The question is which biaxial strain in the (001) plane brings the minimum direct gap of GaP (zinc blende) to 2.37 eV, within 0.01 eV. Calculations with r2SCAN in VASP answer it. The available settings are -1, -0.5, 0, +0.5 and +1 %. No others can be run.

Starting at 0 % yields 2.34 eV. This undershoots the target. A second setting, +0.5 %, tests the direction. The result is 2.25 eV.

The result moved away from the target. So the search turns to -1 %, on the opposite side. The result is 2.40 eV. A straight line through the last two runs reaches the target near -0.70 %. The nearest available setting is -0.5 %. It gives 2.37 eV. The result lies within the tolerance. No further runs are needed.